We searched for the share of Ga replaced by In that brings the lattice parameter c of ScAl2Ga3N6 (Cm) to 7.90 Å within 0.02 Å, calculating each setting with PBEsol in VASP 6.6.1. The available runs are restricted to 0, 33.3, 66.7 and 100 %, and intermediate settings were not computed.

We started at 100 %, which gives 8.06 Å. With the first run at an extreme setting giving too high a value, there was only one way to go, and 33.3 % was run next, giving 7.75 Å.

From a straight line through the two latest points, the target should lie at about 66 %. The closest setting, 66.7 %, gives 7.89 Å. With this the target of 7.90 Å is met within the tolerance, and the search is complete.